### Finding a crystal with a required Fermi velocity among crystals of space group P3m1

We wish to identify which of 10 crystals of space group P3m1 comes within 0.1 ×10⁵ m/s of a Fermi velocity of 2.7 ×10⁵ m/s. Each candidate is calculated separately in Elk with PBE. It should be mentioned that the crystal structures were taken from an earlier relaxation with PBEsol. The following table lists the known mean atomic mass of each crystal.

```
candidate  mean atomic mass (u)
TaNbN                        96
TaNbC                        95
MnMoH                        51
TaNbGe                      115
TaNbSi                      101
InBSbAs                      81
ZrHfCN                       74
NbCrCN                       43
AlNiRu                       62
NiIrRu2                     113
```

Among crystals of space group P3m1, a higher mean atomic mass has mostly gone together with a higher Fermi velocity in earlier results. This helps us decide which candidate to try next.

1. For the first run we choose TaNbGe, and obtain 4.4 ×10⁵ m/s.
2. Since the value is too high, the next candidate should have a lower mean atomic mass. We take TaNbC (95 u) and find 3.5 ×10⁵ m/s.
3. The last two results define a straight line, which reaches the target at a mean atomic mass of approximately 77 u. The remaining candidate nearest to this is ZrHfCN, with 74 u, and it gives 5.2 ×10⁵ m/s.
4. Contrary to the rule of thumb, ZrHfCN moves the result away from the target. We should keep in mind that other factors besides the mean atomic mass play a part. Since the value is too high, the next candidate should have a lower mean atomic mass. We take NbCrCN (43 u) and find 2.7 ×10⁵ m/s.

With this result we have found the crystal we were looking for, and no further candidates need to be examined.